This study searches among 10 crystals of space group P3m1 for one with a Debye temperature of 203 K, to within 20 K, calculating candidates one by one with GFN1-xTB in tblite. The table below gives the known mean atomic mass of every candidate.

| candidate | mean atomic mass (u) |
|---|---|
| GaInAs2 | 83.60 |
| SiGe3Sn2 | 80.57 |
| Si3Sn | 50.74 |
| GeC | 42.32 |
| Si5Ge6Sn | 57.91 |
| Si3Ge2SnC2 | 46.53 |
| AlB5As2P4 | 29.56 |
| Al2GaIn3P6 | 54.50 |
| Al5InP6 | 36.30 |
| Si2GeSn3 | 80.82 |

Previous work on crystals of space group P3m1 indicates that a higher mean atomic mass usually accompanies a lower Debye temperature. This relation helps decide which candidate to try next. Starting with Al2GaIn3P6, we obtain 326 K. As the result exceeds the target, we turn to a crystal with a higher mean atomic mass, namely SiGe3Sn2 (80.57 u), which yields 213 K. This is the crystal the search was looking for, so no further candidates need to be checked.